## Finding a crystal with a given density among crystals of three elements

This search looks through 12 crystals of three elements for a density of 6.5 g/cm³, within 0.2 g/cm³. I ran PBE calculations in the unnamed code for one candidate after another.

Below, each candidate is shown with its mean atomic mass, known in advance.

| candidate | mean atomic mass (u) |
|---|---|
| MgCd5O6 (P-3m1) | 56.9 |
| Zr2Ta3O2 (P4/mmm) | 108.2 |
| Al5Co3Ru2 (P4/mmm) | 51.4 |
| CaGeH4 (P4/nbm) | 19.5 |
| MgZn4O (P3m1) | 50.3 |
| BiVO4 (I4_1/amd) | 54.0 |
| Zn7BeO8 (Cm) | 37.2 |
| ScAl3N4 (Pmn2_1) | 22.7 |
| CaCu3C2 (P6/mmm) | 42.5 |
| Zr2CuSi2 (P4/mmm) | 60.4 |
| Lu2SiF3 (I4/mmm) | 72.5 |
| Al6NiPd5 (P4/mmm) | 62.7 |

Earlier results for crystals of three elements link the two properties: a higher mean atomic mass mostly means a higher density. I pick the candidate accordingly.

My first calculation was for ScAl3N4. It gave 3.3 g/cm³.

Since the value falls short of the target, I took Zr2CuSi2, whose mean atomic mass is higher at 60.4 u. The result was 4.9 g/cm³.

Linear estimate: mean atomic mass of about 98.1 u. Nearest remaining candidate: Zr2Ta3O2, 108.2 u. Result: 10.6 g/cm³.

A straight line through the last two results puts the target at a mean atomic mass of about 73.8 u. Of the remaining candidates, Lu2SiF3 comes nearest (72.5 u), and it gave 6.5 g/cm³.

This crystal is the one I was looking for.